The question is which biaxial strain in the (001) plane gives GaIn3P4 (Amm2) a minimum direct gap of 1.291 eV, allowing 0.008 eV. It is settled by HSE06@PBE calculations in GPAW 26.7.0. Relaxed structures served as input, obtained beforehand with PBEsol. The data cover the settings -1.5, -0.75, 0, +0.75 and +1.5 % and no others.

A first calculation at 0 % returns 1.335 eV. The result exceeds the target. To find the direction, a second run follows at −0.75 % and yields 1.349 eV. The last two runs, joined by a straight line, point to roughly +2.36 %. +1.5 % is the closest setting available and yields 1.202 eV.

Between 0 % and +1.5 % the target must be crossed. At +0.75 %, in that interval, the result is 1.295 eV. That result meets the target of 1.291 eV within the tolerance, so no further runs are needed. An exact value of 1.291 eV corresponds, by interpolation, to about +0.782 %.